For MgZnCl4 (C2/m), the biaxial strain in the (100) plane is sought at which the density equals 2.92 g/cm³, within 0.01 g/cm³. Calculations with MACE-MPA-0+D3(BJ), carried out in MACE 0.3.16, provide the answer. Calculations can be performed only at the following settings: -1.6, -0.8, 0, +0.8 and +1.6 %.

At 0 %, the starting point, the result is 2.98 g/cm³.

The value obtained so far is too high. Since stretching a crystal usually lowers its density, the next run is made at +0.8 %, which gives 2.95 g/cm³.

According to a straight line through the last two points, the target lies at about +1.60 %. Of the available settings, +1.6 % is nearest. It yields 2.92 g/cm³.

It agrees with the target of 2.92 g/cm³ within the tolerance, which concludes the search.